# Finding the biaxial strain in the (001) plane that gives ZrHfSiGeO8 (I-4) a target minimum direct gap

This page tracks a search for the biaxial strain in the (001) plane that brings the minimum direct gap of ZrHfSiGeO8 (I-4) to 4.408 eV within 0.020 eV, with each run done in VASP 6.6.1 at the PBE level. Only the settings -1.6, -0.8, 0, +0.8 and +1.6 % are available for runs, so the search is limited to these.

At +1.6 %, the first calculation yields 3.937 eV. Since the extreme setting we began with gave a value that was too low, the search could only proceed in one direction. Running +0.8 % next gave 4.065 eV. Drawing a straight line through the last two results puts the target near -1.34 %, so we run at -1.6 %, the closest setting available, and get 4.417 eV. With that, the result sits within the tolerance of the target, and the search closes after three runs.